Which biaxial strain in the (001) plane brings the minimum direct gap of Ga5As4P (Imm2) to a set value?

For Ga5As4P (Imm2), find the biaxial strain in the (001) plane that gives a minimum direct gap of 1.14 eV, to within 0.03 eV. You compute each setting with r2SCAN+rVV10 in VASP. The crystal structures were relaxed with r2SCAN before these calculations. Only the settings -1.5, 0, +1.5 and +3 % are available for runs.

You start at -1.5 % and obtain 1.24 eV. The first value is too high, and the setting behind it already lies at the edge of the range. The remaining candidates all lie on one side, and 0 % comes next. It yields 1.16 eV. With this result the search is complete.